## A search for a set shear modulus across crystals that contain oxygen

We search 9 crystals that contain oxygen for a shear modulus of 35 GPa within 2 GPa, running SevenNet-l3i5 in SevenNet on one candidate after another. The table below lists the formation energy of each candidate from earlier calculations.

| candidate | formation energy (eV/atom) |
|---|---|
| LuAlGa2O6 (R3) | -2.5298 |
| Ba2SnPbO6 (P4/mmm) | -1.9285 |
| Al3GaPb2O8 (P1) | -2.2923 |
| Y3TaO7 (Cmmm) | -3.3521 |
| SrCaHf2O4F4 (Pm) | -3.5776 |
| LaLu3Zr4O14 (R-3m) | -3.4084 |
| Mg2ZnSnO4 (Cmmm) | -1.7022 |
| AlGa2InO6 (Pm) | -1.9965 |
| HgBiO2 (P6_3/mmc) | -0.6325 |

Within crystals that contain oxygen, a higher formation energy mostly means a lower shear modulus, as earlier results show. This trend steers the selection.

Starting with SrCaHf2O4F4, we obtain 51 GPa.

To bring the value down, we pick a crystal with a higher formation energy, Y3TaO7 at -3.3521 eV/atom. It gives 84 GPa.

Y3TaO7 breaks the rule of thumb and moves the value away from the target. Other factors besides formation energy clearly matter, so the search proceeds. To bring the value down, we pick a crystal with a higher formation energy, Mg2ZnSnO4 at -1.7022 eV/atom. It gives 34 GPa.

This crystal fits the target of 35 GPa, and the search stops here.